# Tuning the band gap of Pt2Se3S (single layer) by biaxial strain in its plane

At what biaxial strain in its plane does the band gap of Pt2Se3S (single layer) reach 1.260 eV, within 0.020 eV? To be settled by PBEsol calculations in GPAW. These calculations use geometries relaxed earlier with PBE. Possible settings for the runs: 0, +1.2, +2.4 and +4.8 % only.

First run at +2.4 %: 1.172 eV. The value is too low, but a single run gives no direction. Tried 0 % next and got 1.336 eV. Drawing a straight line through the last two points puts the target near +1.1 %. The closest setting on offer is +1.2 %. Result: 1.260 eV. That meets the target of 1.260 eV within tolerance. No further runs needed.